The aim of this search is a density of 3.48 g/cm³ within 0.10 g/cm³ among 10 crystals that contain silicon. The density of each candidate was calculated individually with PBE in VASP 6.6.1. The following table lists the mean atomic mass of each candidate, which was known before the search.

| candidate | mean atomic mass (u) |
|---|---|
| Si5N (P-62m) | 25.74 |
| Si2C (P3m1) | 22.73 |
| Si2Sn5 (P6/mmm) | 92.82 |
| Mo3Si (ReO3 type) | 78.98 |
| In2SiS (P2_1) | 72.45 |
| Ti3Si2 (Pm-3m) | 39.95 |
| SiSn7 (P-43m) | 107.38 |
| Co3Ru2Si5 (P4/mmm) | 51.94 |
| Si5Cl (P6/mmm) | 29.31 |
| SiGeS3 (Amm2) | 39.38 |

Earlier results for crystals that contain silicon show that those with a higher mean atomic mass mostly have a higher density. I used this to guide the choice of the next candidate. The density of Co3Ru2Si5, the first candidate, is 7.46 g/cm³. To bring the result down, I turned to Si2C, which has a lower mean atomic mass of 22.73 u. Its result is 2.94 g/cm³. A linear estimate from the last two points gives a mean atomic mass of about 26.22 u, so I chose Si5N, whose mean atomic mass of 25.74 u is the nearest among the remaining candidates. This gives 3.13 g/cm³. To raise the result, I turned to Si5Cl, which has a higher mean atomic mass of 29.31 u. Its result is 2.88 g/cm³. Against the rule of thumb, Si5Cl moved the result away from the target. The mean atomic mass evidently does not determine the outcome alone, and the search continued. Since the result falls short of the target, the next candidate has a higher mean atomic mass. I took Ti3Si2 (39.95 u) and obtained 3.52 g/cm³. With this result, the crystal meets the target value 3.48 g/cm³, and no further candidates were needed.